Calculations with PBE, performed in the unnamed plane-wave code, are used to determine the biaxial strain in the (0001) plane at which Sc3In2N5 (R-3m) attains a band gap of 1.29 eV, to within 0.01 eV. The set of settings at which calculations were possible is limited to -1.5, -0.75, 0, +0.75 and +1.5 %.

Calculated at 0 %, the value is 1.22 eV. The value lies below the target. To establish the direction in which to proceed, a second run is made at +0.75 %, with the result 1.27 eV. Since the last step fell short, the next run proceeds further in the same direction, to +1.5 %. It gives 1.29 eV. The target is thus reached within the tolerance, and the search ends here.